**Target formation energy among crystals of four elements**

Target: formation energy of -0.7397 eV/atom (tolerance 0.1000 eV/atom). Candidates: 11 crystals of four elements. Method: r2SCAN, VASP 6.6.1, one candidate per run.

Values of the mean nearest-neighbour distance, known from earlier calculations, are:

```
candidate	structure	mean nearest-neighbour distance (Å)
Zr2HfSiO8	C222	1.91
BaSc2SnO6	P4/mmm	2.19
MgHf2ZnO6	R3	2.03
ScGaIn4N6	P3	2.06
Mg6TeSO12	R-3	1.85
In4SbAs2N	Pmm2	2.52
Cs6CuAgO2	P-6m2	3.07
K2TeOF4	Cmcm	2.17
Ba2CuWO6	I4/mmm	2.11
ZrHfInC	P-6m2	2.50
Pb4TeSe2S	I4/mmm	3.04
```

In earlier results for crystals of four elements, mean nearest-neighbour distance and formation energy mostly rise together: a larger mean nearest-neighbour distance means a higher formation energy. This informs which candidate is tried. The search starts with Ba2CuWO6, which gives -2.4973 eV/atom. Since the value is below the target, ZrHfInC is chosen for its larger mean nearest-neighbour distance (2.50 Å). Result: -0.8688 eV/atom. Fitting a straight line to the last two points gives a mean nearest-neighbour distance of about 2.53 Å. In4SbAs2N, at 2.52 Å, is the nearest match left. It yields -0.1011 eV/atom. Status: no match. Expected mean nearest-neighbour distance range, from the results so far and the search rule: 2.50 Å to 2.52 Å. Untried candidates in that range: none. Closest result: ZrHfInC, with -0.8688 eV/atom.